Which of 12 crystals that contain oxygen has a band gap within 0.100 eV of 0.852 eV? Candidates are calculated one by one with LDA in VASP 6.6.1. Earlier calculations give the formation energy for every candidate, as shown in the following table.

| candidate | formation energy (eV/atom) |
|---|---|
| LaLuO3 (R-3c) | −3.83 |
| ThO2 (I4_1/amd) | −4.02 |
| Zn3CdO4 (C2/m) | −1.49 |
| Co3Pd2PtO6 (C2/m) | −1.19 |
| Zn4TeO7 (F-43m) | −1.53 |
| Ba2AgSbO6 (I4/m) | −2.11 |
| Li3Ni2SbO6 (C2/m) | −1.75 |
| LuYAl2O6 (I-42m) | −3.72 |
| YScTa2O8 (C2) | −3.61 |
| CuAuO (Cmme) | −0.29 |
| ScNbPb2O6 (Amm2) | −2.65 |
| La2TiBiO6 (Fm-3m) | −2.75 |

The candidates are crystals that contain oxygen. For such crystals that contain oxygen, earlier results link a higher formation energy with a smaller band gap in most cases. The choice relies on this link.

The search starts with Zn3CdO4, which gives 0.500 eV.

The result is too low, so the next candidate has a lower formation energy: Li3Ni2SbO6, at −1.75 eV/atom. It gives 0.855 eV.

The value falls inside the tolerance. This is the crystal the search was for.